We wanted to find the biaxial strain in the (0001) plane at which Ge (P6_3/mmc) had a mean nearest-neighbour distance of 2.534 Å, give or take 0.002 Å. For that we ran LAK in VASP. Only the settings 0, +1.2, +2.4 and +3.6 % are admissible for the calculations.

We started at +1.2 % and got 2.526 Å.

At this point the value was too low. We knew that stretching a crystal usually moves its atoms apart, so we moved to +2.4 %, which gave 2.530 Å.

Going by a straight line through the two latest results, the target sat at roughly +3.6 %. The closest setting on offer was +3.6 %, which came out at 2.535 Å.

That fell inside the tolerance, and we were done after three runs.